Target formation energy within crystals with the half-Heusler structure

Among 10 crystals with the half-Heusler structure, one with a formation energy of -0.73 eV/atom within 0.03 eV/atom is sought. r2SCAN calculations in the unnamed code, one candidate at a time.

The mean nearest-neighbour distance of the candidates, from earlier calculations:

| candidate | mean nearest-neighbour distance (Å) |
|---|---|
| CuGeAs | 2.5794 |
| ThNiSn | 2.8411 |
| NiGeAs | 2.4963 |
| MgZnSn | 2.7610 |
| PtSiGe | 2.5430 |
| PtGeAs | 2.6279 |
| VRuSi | 2.4610 |
| InNiSb | 2.6923 |
| ThPdSn | 2.9354 |
| PdGeAs | 2.6268 |

Among crystals with the half-Heusler structure, those with a larger mean nearest-neighbour distance have mostly had a lower formation energy in earlier results, which guides the search.

For PtSiGe, the first candidate, formation energy is 0.04 eV/atom. Above the target, so a larger mean nearest-neighbour distance is tried next. ThNiSn, at 2.8411 Å, gives -0.74 eV/atom. Match found after two runs: this crystal meets -0.73 eV/atom within tolerance.